Which of 11 crystals with the antifluorite structure has a minimum optical phonon frequency of 93.05 cm⁻¹, within 5.00 cm⁻¹? We calculate the minimum optical phonon frequency one candidate at a time with SevenNet-0 in SevenNet. The candidates and their known mean atomic masses are as follows.

| candidate | mean atomic mass (u) |
|---|---|
| In2Cd | 114 |
| Fe2Ni | 57 |
| Rb2S | 68 |
| Ga2Pt | 112 |
| Co2P | 50 |
| V2Ni | 54 |
| Mg2Sb | 57 |
| Rb2Te | 100 |
| V2Co | 54 |
| In2Pt | 142 |
| Pd2Si | 80 |

Among crystals with the antifluorite structure, a higher mean atomic mass has mostly gone with a lower minimum optical phonon frequency in earlier results, and the search uses this as a guide.

1. A first run on Pd2Si yields 167.96 cm⁻¹.
2. Too high. Moving to a higher mean atomic mass, we try In2Cd (114 u) and get 72.06 cm⁻¹.
3. The linear estimate from the last two results is a mean atomic mass of about 107 u. Ga2Pt, with 112 u, is nearest among those left and gives 130.87 cm⁻¹.

In short, no crystal was found for the target of 93.05 cm⁻¹ after three runs. Judging by the results and the search rule, the mean atomic mass should lie between 112 u and 114 u, and no candidate left untried lies there. The closest so far is In2Cd's 72.06 cm⁻¹.